We asked at which thickness of a hydrogen-capped film with (111) faces the ionisation energy of Sn (diamond) reaches 4.63 eV, to within 0.02 eV, and answered this with r2SCAN calculations in VASP. Runs could be performed only at 3.8, 7.6, 11.3 and 15.1 Å.

The first run, at 11.3 Å, gives 4.70 eV. This lies above the target. To learn in which direction the value changes, a second run was made at 3.8 Å, giving 5.07 eV. The last step went in the wrong direction, so the next run is on the other side, at 15.1 Å. It gives 4.64 eV. This is within the tolerance, so the search is complete.